The question for this entry: at which strain along [1-100] under uniaxial stress does the minimum direct gap of WMoSe2S2 (P-6m2) reach 1.04 eV, within 0.01 eV? We answer it with HSE06@PBE calculations in GPAW. Before these calculations, all structures had been relaxed with r2SCAN+D3(BJ). Calculations can be done at -0.5, 0, +0.5 and +1 %, and at no other setting.

Starting point: 0 %, which gives 1.10 eV.

Too high, but one point says nothing about the direction. A second run at +1 % gives 1.04 eV.

That is within the tolerance, so the search ends here.